Calculations with HSE06@PBE in GPAW 26.7.0 were used to find at which pressure the band gap of SrCd3F8 (Pm-3m) came to 5.71 eV, within 0.01 eV. All crystal structures came from an earlier relaxation with PBEsol. Runs were possible only at 0, 2, 4, 6 and 8 GPa.

A first run was made at 0 GPa, giving 5.56 eV. Because the first run had already used an extreme setting and its value was too low, the search could only move in one direction. The next run used 2 GPa, which gave 5.63 eV.

A straight line through the last two runs reached the target at about 4.3 GPa. The nearest available setting was 4 GPa, which gave 5.71 eV. Since this lay within the tolerance, the search was complete.